The aim was to find the pressure for which the mean nearest-neighbour distance of Co2CuBiO4 (C2/m) equals 1.9149 Å within 0.0030 Å. All runs used PBEsol in VASP. Calculations are available only at the following settings: 0, 5, 10, 15 and 20 GPa.

We began at 5 GPa, which yields 1.9514 Å.

Because pressure usually brings the atoms closer together, a value that is too high indicates on which side the target lies. The next run was therefore made at 15 GPa and yielded 1.9249 Å.

A linear estimate from the last two results places the target near 18.8 GPa. At the closest available setting, 20 GPa, we obtain 1.9138 Å.

The result is within the tolerance, so no further runs were required.